Which strain along [010] under uniaxial stress brings the minimum direct gap of Al2Ga4As3P3 (Cm) to a set value?

At which strain along [010] under uniaxial stress does the minimum direct gap of Al2Ga4As3P3 (Cm) reach 1.583 eV, within 0.020 eV? You answer this with HSE06@PBE calculations in GPAW. Before these calculations, another method, PBE, relaxed the structures. For this task, you pick your runs from 0, +1, +2 and +3 % and from nothing else.

The first run, at 0 %, gives 1.708 eV. The first value is too high, and the setting behind it already lies at the edge of the range. The remaining candidates all lie on one side, and +2 % comes next. It yields 1.527 eV.

A linear estimate from the last two runs points to about +1.4 %. You take the closest setting, +1 %, and get 1.621 eV. No setting reaches the target of 1.583 eV. The neighbouring settings +1 % and +2 % give results on either side of it, but neither lies within the tolerance. The closer one is +1 %, with 1.621 eV. A straight line between the two results crosses the target at about +1.4 %.